My goal was a transverse speed of sound of 2.20 km/s for LaZn (CsCl type), within 0.01 km/s, by adjusting the share of Zn replaced by Mg. I did the calculations in the unnamed plane-wave code at the PBE level. Runs are possible only at 0, 25, 50, 75 and 100 %.

I began with 50 %, which gave 2.05 km/s. Since the value was too low and one run says nothing about the direction, I checked 100 % too and found 2.20 km/s. This is close enough to 2.20 km/s, and the search ended with that run.